Search among crystals that contain germanium for a target formation energy

Among 10 crystals that contain germanium, a crystal with a formation energy of −2.12 eV/atom, within 0.06 eV/atom, is sought. Calculations with SevenNet-l3i5 in SevenNet are carried out for one candidate after another.

The following table lists the candidates together with their volume per atom, taken from earlier calculations.

| candidate | structure | volume per atom (Å³) |
|---|---|---|
| CdGeP2 | I-42d | 23.174 |
| VCu2Ge | P4/mmm | 13.100 |
| AuPtGe2 | Pnnm | 18.810 |
| MnAlGe | P4/nmm | 14.937 |
| In2GeSnO6 | R3 | 13.253 |
| Si4GeC5 | I-4 | 10.860 |
| HfSi3Ge2Sn2O16 | Pmm2 | 10.174 |
| Co4SiGe3 | R3 | 12.078 |
| Ti3Co3SiGe2 | P-6 | 13.491 |
| HfSi5Ge6 | C2 | 22.735 |

A trend known from earlier results for crystals that contain germanium was used: a larger volume per atom mostly goes with a higher formation energy.

1. MnAlGe is calculated first. A formation energy of −0.24 eV/atom is obtained.
2. A crystal with a smaller volume per atom is required, as the last value is too high. HfSi3Ge2Sn2O16, whose volume per atom is 10.174 Å³, yields −2.10 eV/atom.

The target −2.12 eV/atom is thereby met, so this crystal was taken as the one looked for.